**Finding a crystal with a chosen density of states near the Fermi level among crystals of space group Pm**

The search looks among 14 crystals of space group Pm for one with a density of states near the Fermi level of 0.325 states/eV per atom, to within 0.020 states/eV per atom. Candidates are calculated one after the other with PBE+D3(BJ) in GPAW 26.7.0. Earlier calculations provide the volume per atom for all candidates, shown in the table.

```
candidate   volume per atom (Å³)
TiVSe3S                     19.0
TaPtAs2I2                   24.9
GaSbTeSe2                   25.2
ReMoS4                      17.0
NbWSe2S2                    19.2
ZrVTe2Se2                   23.7
Nb2SeS3                     19.2
Ta2Se3S                     20.6
TaMoS4                      17.8
HfPtTe2Se2                  24.4
PdPtTe2Se2                  21.5
LuNbSe6                     22.2
HfPtTe2S2                   23.1
HfSnP2I2                    27.7
```

The choice is guided by a trend seen in earlier results for crystals of space group Pm: those with a larger volume per atom mostly show a lower density of states near the Fermi level.

1. The search starts with ZrVTe2Se2, whose density of states near the Fermi level comes out as 0.517 states/eV per atom.
2. Too high, so GaSbTeSe2 is tried next, with a larger volume per atom of 25.2 Å³. Its result is 0.315 states/eV per atom.

This is the crystal the search was looking for, found after two runs.